11 films with (10-11) faces are candidates. Target band gap: 0.522 eV, within 0.100 eV. Each is calculated in turn with r2SCAN in the unnamed code. Earlier calculations give the mean nearest-neighbour distance of each candidate:

```
candidate           crystal structure                     film  mean nearest-neighbour distance (Å)
MgZn2N2(10-11)                  P-3m1                   10.2 Å                                 2.05
Pd4Mo(10-11)                     R-3m                    4.7 Å                                 2.60
MgGeO3(10-11)                     R-3                   16.4 Å                                 1.87
Hf5N4(10-11)                     R-3m                    5.5 Å                                 2.11
LiAg3(10-11)                 P6_3/mmc                   10.1 Å                                 2.75
Zr2Ge4SeO11(10-11)                  –  12 Å, Se at the surface                                 1.90
TiZnO3(10-11)                     R-3                   12.5 Å                                 1.87
Ir3W(10-11)                  P6_3/mmc                   12.9 Å                                 2.65
KSbO3(10-11)                      R-3                   13.6 Å                                 2.09
Ta6V7(10-11)                     R-3m                    4.3 Å                                 2.47
TiNiO3(10-11)                     R-3                    8.4 Å                                 1.86
```

For films with (10-11) faces, earlier results link a larger mean nearest-neighbour distance mostly to a smaller band gap, which guides the next choice. Run 1 is Pd4Mo(10-11), with band gap at 0.000 eV. The result is too low, so Ta6V7(10-11) follows, its mean nearest-neighbour distance smaller at 2.47 Å. Result 0.000 eV. The value lies below the target, and a candidate with a smaller mean nearest-neighbour distance is taken: Hf5N4(10-11) (2.11 Å), which gives 0.000 eV. That is too low, so the next candidate has a smaller mean nearest-neighbour distance: MgZn2N2(10-11), with 2.05 Å. It gives 0.545 eV. This crystal meets the target of 0.522 eV within tolerance. Search ends.